Target: an elastic constant C44 of 17.14 GPa, within 4.00 GPa, for one of 10 crystals of three elements. Calculations are done one at a time with PET-MAD-S 1.6 in UPET 0.3.1. Listed here: mean nearest-neighbour distance for every candidate, taken from earlier calculations.

```
candidate         mean nearest-neighbour distance (Å)
Li7Ag2N3 (R-3m)                                2.0470
TiMoN (I-4m2)                                  2.0498
HfZnN2 (R-3m)                                  2.2078
CaPdBr6 (R-3)                                  2.5489
CdSn2As2 (R-3m)                                2.7900
Si4GePb (P3m1)                                 2.4078
Sc3InN4 (I4/mmm)                               2.2437
Zn3CdS4 (P3m1)                                 2.3547
K4PCl (P-6m2)                                  3.1862
Al5In3Sb8 (P3m1)                               2.7089
```

Choice of candidate uses a trend from earlier results: among crystals of three elements, those with a larger mean nearest-neighbour distance mostly have a lower elastic constant C44.

Starting with Zn3CdS4, the elastic constant C44 comes out at 21.75 GPa.

Since the value is too high, a crystal with a larger mean nearest-neighbour distance is chosen next. This is Si4GePb, with 2.4078 Å, and it gives 33.75 GPa.

For Si4GePb the value went the wrong way. The mean nearest-neighbour distance alone does not decide the outcome. To bring the value down, CaPdBr6 is chosen (mean nearest-neighbour distance 2.5489 Å, larger). Result: 14.76 GPa.

Match found. The search ends with this crystal.